### Finding a wanted lattice parameter a among crystals with the rock-salt structure

I sought, among 10 crystals with the rock-salt structure, a crystal with a lattice parameter a of 6.3208 Å within 0.0700 Å. The lattice parameter a was computed with PET-OMat-S+D3(BJ) in UPET 0.3.1, one candidate at a time. The candidates and their known mean atomic masses are as follows.

```
candidate  mean atomic mass (u)
CaSe                         60
KCl                          37
NaCl                         29
NaI                          75
RbCl                         60
CsCl                         84
MgO                          20
CsF                          76
MgTe                         76
CaO                          28
```

To choose among the candidates, I rely on a trend seen in earlier results for crystals with the rock-salt structure: where the mean atomic mass is higher, the lattice parameter a is mostly larger as well.

A first calculation, for MgO, gives 4.2113 Å.

The result is below the target. Moving to a higher mean atomic mass, I took CsCl, at 84 u, which gives 6.9773 Å.

A straight line through the last two results puts the target at a mean atomic mass of about 69 u. Of the remaining candidates, NaI comes nearest, at 75 u, and it gives 6.3660 Å.

With this, I have found the crystal sought. The search took three runs.